Problem: determine the strain along [001] under uniaxial stress that gives CaGa4O7 (C2/c) a band gap of 2.40 eV ± 0.01 eV. Method: PBE, as run in VASP. The admissible settings are -3, -2, -1 and 0 %, and no values between them are computed.

A first calculation at 0 % gives 2.50 eV. An extreme setting was used first, and the value it produced is above the target. Because no setting lies further out, the search proceeds inward to -2 %, which gives 2.44 eV. From a linear estimate based on the last two runs, the target should be reached at roughly -3.3 %. The nearest available setting is -3 %, so the next run is made there. It gives 2.40 eV. This is within the tolerance, so the search ends.